The task was to find which of 14 crystals that contain sodium had a formation energy of -0.8666 eV/atom, within 0.0600 eV/atom. The formation energy was calculated with PBEsol in VASP for one candidate at a time. Before the search began, we collected the mean nearest-neighbour distance of each candidate from earlier calculations, as shown in the table.

```json
[
  {"candidate": "NaCoO2 (R3m)", "mean nearest-neighbour distance (Å)": 2.02},
  {"candidate": "NaLiCdSiO4 (Pmm2)", "mean nearest-neighbour distance (Å)": 1.94},
  {"candidate": "NaAs (P2_12_12_1)", "mean nearest-neighbour distance (Å)": 2.70},
  {"candidate": "Na6BiP (P-6m2)", "mean nearest-neighbour distance (Å)": 2.95},
  {"candidate": "NaLiO (Pnma)", "mean nearest-neighbour distance (Å)": 2.12},
  {"candidate": "Na2SnSbCO7 (P2_1/m)", "mean nearest-neighbour distance (Å)": 1.80},
  {"candidate": "NaHg2 (cubic Laves)", "mean nearest-neighbour distance (Å)": 3.16},
  {"candidate": "NaLiO4 (P2/m)", "mean nearest-neighbour distance (Å)": 1.62},
  {"candidate": "Na3LiS4 (P-3m1)", "mean nearest-neighbour distance (Å)": 2.49},
  {"candidate": "Na2HgI4 (P-42m)", "mean nearest-neighbour distance (Å)": 2.90},
  {"candidate": "CsK2NaCl4 (Amm2)", "mean nearest-neighbour distance (Å)": 2.99},
  {"candidate": "Na2Li2TeO (R3m)", "mean nearest-neighbour distance (Å)": 2.34},
  {"candidate": "NaSbO3 (R-3)", "mean nearest-neighbour distance (Å)": 2.06},
  {"candidate": "K2Na3CuSb2 (R3m)", "mean nearest-neighbour distance (Å)": 2.98}
]
```

Previous results for crystals that contain sodium pointed to a higher formation energy in those with a larger mean nearest-neighbour distance, and this served as the guide for the search.

We started with Na6BiP, which gave -0.3309 eV/atom.

With the result too high, we chose Na3LiS4, whose mean nearest-neighbour distance of 2.49 Å was smaller. Its calculation gave -0.8416 eV/atom.

That result matched -0.8666 eV/atom within the tolerance, so the search stopped after two runs.